Screening crystals that contain zirconium by band gap

Among 13 crystals that contain zirconium, I looked for one with a band gap of 0.9 eV to within 0.1 eV, running HSE06 in the unnamed plane-wave code on one candidate after the other. Before these calculations, the structures had been relaxed with PBE+D3(BJ).

The mean atomic mass is already known for every candidate and is listed below.

| candidate | mean atomic mass (u) |
|---|---|
| ZrSe2 (CdI2 type) | 83.06 |
| Zr2TiSnN4Cl4 (Fmm2) | 45.57 |
| Zr2Te3Se (P3m1) | 107.37 |
| ZrTe2 (P6_3/mmc) | 115.47 |
| ZrPtSe2S2 (P2/m) | 84.73 |
| ZrSnS4 (P-3m1) | 56.36 |
| ZrHfSe4 (P2/m) | 97.60 |
| ZrPI (P3m1) | 83.03 |
| ZrTe2 (CdI2 type) | 115.47 |
| ZrS2 (CdI2 type) | 51.78 |
| ZrTe2 (Cmce) | 115.47 |
| Zr2TeSeS2 (P3m1) | 75.52 |
| ZrTe2 (Pa-3) | 115.47 |

Among crystals that contain zirconium, a higher mean atomic mass has mostly gone with a smaller band gap in earlier results, so the next candidate is chosen accordingly.

1. I started with ZrHfSe4 and got a band gap of 0.7 eV.
2. Too low. The next candidate is ZrPtSe2S2, whose mean atomic mass is lower at 84.73 u, and it gives 0.9 eV.

The value is acceptably close to 0.9 eV, which makes this crystal the answer.